### Picking a crystal by its formation energy among crystals that contain indium

Out of 13 crystals that contain indium, we want the one with a formation energy of -2.43 eV/atom, give or take 0.06 eV/atom. Each candidate gets its own r2SCAN run in the unnamed code. The table below shows the mean nearest-neighbour distance for each candidate. We have these from earlier calculations.

```
candidate,structure,mean nearest-neighbour distance (Å)
Sc4InN5,I4/mmm,2.24
InAuS2,I-42d,2.50
GaIn5BiP5,Pmm2,2.56
ScGa2InO6,R3,1.97
Ca6InAg,P-6m2,3.47
In2CO,P3m1,2.19
Ga2InBAs4,P3m1,2.34
InCuPd2,P4/mmm,2.75
AlGa2In2Sb5,R3m,2.71
YSc2In2N5,R3m,2.30
In2GeTe2S2,I-4m2,2.77
In4Au,I4/mmm,3.11
Ga2InBP4,P3m1,2.25
```

Here is a useful trend. Among crystals that contain indium, when the mean nearest-neighbour distance is larger, the formation energy is mostly higher too. Earlier results show this. We follow it. The first run is In2CO, and it gives -0.23 eV/atom. That's above the target. We go for a smaller mean nearest-neighbour distance: ScGa2InO6, with 1.97 Å. Result: -2.42 eV/atom. That is close enough to -2.43 eV/atom. We are done after two runs.